The uniaxial stress of TiV2WO8 (P2/m) as a function of strain along [001] under uniaxial stress: locating the target

This part of the work searches over strain along [001] under uniaxial stress for TiV2WO8 (P2/m) until its uniaxial stress matches 2.05 GPa to within 0.50 GPa, using PBE calculations in VASP 6.6.1. Only -3, -1.5, +1.5 and +3 % are open to us as settings for the runs.

Starting from +3 %, we get 4.91 GPa.

So far the result is too high. Since more stretching needs more tensile stress, we moved to +1.5 % next, and that gave 2.39 GPa.

This is close enough to the target of 2.05 GPa, and we stop after two runs.